Finding the biaxial strain in the (001) plane that gives Mo4Te3Se2S3 (Pm) a chosen density

Goal: a density of 6.791 g/cm³ for Mo4Te3Se2S3 (Pm), within 0.020 g/cm³, by choosing the biaxial strain in the (001) plane. Method: PBE+D3(BJ), run in GPAW. Only the settings 0, +1, +2 and +3 % are open to us.

The search starts at 0 %, which gives 6.902 g/cm³.
At this point the value is too high. A known fact helps here: stretching a crystal usually lowers its density. It points the search toward +1 %. The value for +1 % is 6.799 g/cm³.
That result is close enough to the target of 6.791 g/cm³. The search stops here.